The task was to find which of 12 crystals of three elements had a minimum direct gap of 1.9 eV, within 0.1 eV. The minimum direct gap was calculated with PBEsol+D3(BJ) in SIESTA for one candidate at a time. The volume per atom of each candidate was already known from earlier calculations and is listed below.

\begin{tabular}{lrr}
\hline
candidate & structure & volume per atom (Å³) \\
\hline
LaAlO3 & cubic perovskite & 10.6 \\
Ga3AlN4 & I-42m & 11.1 \\
GaInSe2 & R3m & 25.6 \\
Cd2HgTe3 & P3m1 & 32.7 \\
Ga2TeSe & P-3m1 & 26.1 \\
MgBeSe2 & P6\_3mc & 20.8 \\
Al3Ga2Sb5 & I-4m2 & 28.5 \\
Na3LiS4 & P3m1 & 19.3 \\
Mg5SeS4 & I-4m2 & 23.1 \\
SrSnO3 & Imma & 13.3 \\
CdSnO3 & R32 & 12.9 \\
ZnSnO3 & R32 & 11.4 \\
\hline
\end{tabular}

Previous results for crystals of three elements pointed to a smaller minimum direct gap in those with a larger volume per atom, and this served as the guide for the search.

First, GaInSe2 was calculated, giving a minimum direct gap of 0.3 eV. That was too low, so a crystal with a smaller volume per atom came next: SrSnO3, whose volume per atom was 13.3 Å³. It gave 1.8 eV. That result matched 1.9 eV within the tolerance, so the search stopped after two runs.